For SrF2 (fluorite), the biaxial strain in the (110) plane is varied until the band gap reaches 9.171 eV within 0.006 eV. All runs use HSE06@PBE in GPAW. The crystal structures were relaxed beforehand with a different method, PBEsol. The workflow accepts -1.5, -0.75, 0, +0.75 and +1.5 % as settings and no others.

The search starts at 0 %, where the result is 9.125 eV.

The result lies below the target. To find the direction, a second run at −1.5 % is needed, and it gives 9.173 eV.

This is within the tolerance of the target, and the search ends after two runs.

An interpolation between the runs puts the exact target of 9.171 eV near −1.437 %.